Among 11 crystals of space group Amm2 that contain sulfur, one with a minimum direct gap of 2.64 eV, within 0.20 eV, was sought. Candidates were calculated one after another with PBE0@PBE, using GPAW. All crystals were taken in structures that had already been relaxed with PBEsol. Below, the already known mean atomic mass is listed for every candidate.

| candidate | mean atomic mass (u) |
|---|---|
| Li5PS4Cl2 | 22.07 |
| CaCdS2O8 | 28.72 |
| K5PS4Cl2 | 35.47 |
| MgCdS2O8 | 27.40 |
| Zr3HfS8 | 59.05 |
| KYHf2S6 | 67.73 |
| SrCdS2O8 | 32.68 |
| Li12Au4SO11 | 38.54 |
| Ag5PS4Cl2 | 64.12 |
| ZnCdS2O8 | 30.83 |
| Zn3HgSe2S2 | 77.35 |

In earlier results for crystals of space group Amm2 that contain sulfur, those with a higher mean atomic mass tended to have a smaller minimum direct gap. Candidates were chosen with this in mind.

For the first candidate, ZnCdS2O8, the result was 6.53 eV.

Too high. The search moved to a higher mean atomic mass and chose KYHf2S6, at 67.73 u, which gave 2.91 eV.

The result was too high, so a crystal with a higher mean atomic mass was taken next: Zn3HgSe2S2, whose mean atomic mass is 77.35 u. It gave 2.58 eV.

This was the crystal sought, and the search ended after three runs.